## Screening crystals that contain gallium for a target band gap

There are 12 crystals that contain gallium to choose from. The aim is a band gap of 2.19 eV, within 0.07 eV. Candidates are calculated one after the other with DD-RSH-CAM in VASP. The geometries come from an earlier relaxation with r2SCAN, a separate method.

The following table gives one known value per candidate, the mean atomic mass.

```
candidate     structure  mean atomic mass (u)
GaPSe2S2             C2                    54
GaN            wurtzite                    42
Ga4AsP3             R3m                    56
AlGaCu2Te4          I-4                    92
Ga3InP4           P-43m                    56
GaP         zinc blende                    50
Al2GaSbP2          Imm2                    51
AgGaS2             P3m1                    60
AlGaTe5             I-4                   105
Ga2S3                Cc                    47
AgGaS2              R3m                    60
GaInP2            P-4m2                    62
```

Within crystals that contain gallium, crystals with a higher mean atomic mass mostly show a smaller band gap. This comes from earlier results. It guides which candidate we try. GaN is the first candidate. It gives a band gap of 3.74 eV. Since the result is too high, the next candidate has a higher mean atomic mass. It is AlGaCu2Te4, whose mean atomic mass is 92 u. The calculation gives 1.77 eV. The result is too low. The search moves to a lower mean atomic mass. The next candidate is AgGaS2 (P3m1), at 60 u. It yields 2.02 eV. This is below the target. A lower mean atomic mass should help. Ga4AsP3 has a mean atomic mass of 56 u, and its result is 2.19 eV. The value meets the target of 2.19 eV. The search ends with this crystal.